We want the uniaxial stress of ZrSnPb2O6 (Pmm2) at -1.353 GPa, within 0.300 GPa. Calculations with SevenNet-0 in SevenNet tell us which strain along [100] under uniaxial stress achieves this. The answer has to come from a fixed set of settings, because runs are possible only at -1.5, -0.75, +0.75 and +1.5 %.

At +1.5 %, our first run yields 2.761 GPa. So far the result is too high. We know that more stretching needs more tensile stress. This points us to +0.75 %, and the run there gives 1.408 GPa. A linear estimate from the last two runs points to about -0.78 %. We run at -0.75 %, the closest setting we have, and get -1.455 GPa. We are now within the tolerance, so no further run is needed. The search takes three runs in total.